In this exercise we ask at which pressure the lattice parameter c of Ti2MoN3 (I4/mmm) reaches 12.56 Å, within 0.01 Å. We answer the question with PBEsol calculations in VASP. The calculations in this exercise can only be run at the following settings: 0, 4, 8, 12 and 16 GPa.

At 0 GPa, where we start, the calculation gives 12.71 Å. Our current result is too high, and we know that pressure usually shortens the lattice parameters. This tells us which side of the range to search, and the next run, with 8 GPa, gives 12.61 Å. The linear estimate based on the last two runs is about 12.0 GPa. Since 12 GPa is the nearest setting we have, we run there and find 12.56 Å. That meets the target of 12.56 Å: at 12 GPa the value is 12.56 Å, and the search ends after three runs.

The table below lists every run described above, in the order in which it was carried out.

| pressure (GPa) | c (Å) |
|---|---|
| 0 | 12.71 |
| 8 | 12.61 |
| 12 | 12.56 |